Which of 11 crystals of space group Imm2 that contain arsenic has a lattice thermal conductivity at 300 K of 22.31 W/(m K), within 2.00 W/(m K)? The lattice thermal conductivity at 300 K was calculated with PET-MAD-S 1.6 in UPET 0.3.1, one candidate at a time.

Earlier calculations give the following values of Debye temperature for the candidates.

| candidate | elastic Debye temperature (K) |
|---|---|
| Ga3Sb2As | 273 |
| Ga5As4P | 337 |
| Al5As4P | 406 |
| In3Sb2As | 203 |
| In5As4P | 236 |
| Ga2In3As5 | 265 |
| Al3Sb2As | 307 |
| Al5Sb2As3 | 333 |
| Al2Ga2InAs5 | 320 |
| Al3AsP2 | 475 |
| In5Sb2As3 | 213 |

Earlier data on crystals of space group Imm2 that contain arsenic point the way here. Those with a higher Debye temperature mostly show a higher lattice thermal conductivity at 300 K. The first candidate is In5Sb2As3, whose lattice thermal conductivity at 300 K comes out at 9.80 W/(m K). The value falls short, which points to a crystal with a higher Debye temperature. Next is Ga3Sb2As (273 K), giving 22.11 W/(m K). So this is the crystal we were after, and no further candidates need checking.